**Search of films that contain tellurium for a crystal of given ionisation energy**

I search 14 films that contain tellurium for an ionisation energy of 5.883 eV ± 0.060 eV, calculating one candidate after another with HSE06@PBE in GPAW. Before these calculations, all structures were relaxed with PBEsol.

Known band gaps from earlier calculations, one per candidate:

| candidate | crystal structure | film | band gap (eV) |
|---|---|---|---|
| Te8Se(100) | C2 | 7.4 Å | 1.213 |
| Zn4TeSe2S(11-20) | P3m1 | 10.0 Å | 2.541 |
| Ge3Sn3Te3SeS2(010) | Cm | 6.2 Å | 0.866 |
| Pb5Te2Se3(110) | C2/m | 8.3 Å | 1.441 |
| Sn2TeS(010) | Cm | 4.3 Å | 1.593 |
| TeO2(001) | P4_32_12 | 5.6 Å | 2.069 |
| CdTe(110) | zinc blende | 9.1 Å | 2.138 |
| Pb2TeSe(11-20) | R-3m | 8.9 Å | 1.367 |
| Zn2TeS(11-20) | R3m | 4.0 Å | 3.604 |
| AlInTeC(11-20) | R3m | 3.9 Å | 2.151 |
| LiAgTe(110) | half-Heusler | 6.9 Å | 1.399 |
| Zn3Te2S(10-10) | – | 11 Å, S at the surface | 2.278 |
| MgZn2Te3(11-20) | P3m1 | 4.4 Å | 3.328 |
| ZnCdTe2(110) | – | 9 Å, Te at the surface | 2.378 |

Guide for the choice: in earlier results for films that contain tellurium, crystals with a larger band gap have mostly had a higher ionisation energy.

First, Zn2TeS(11-20): 6.361 eV. Too high. I pick MgZn2Te3(11-20), with a smaller band gap of 3.328 eV, and get 6.049 eV. That is too high, so I turn to a crystal with a smaller band gap: Zn4TeSe2S(11-20), at 2.541 eV. It gives 5.853 eV. This is the crystal I was looking for, so the search ends here.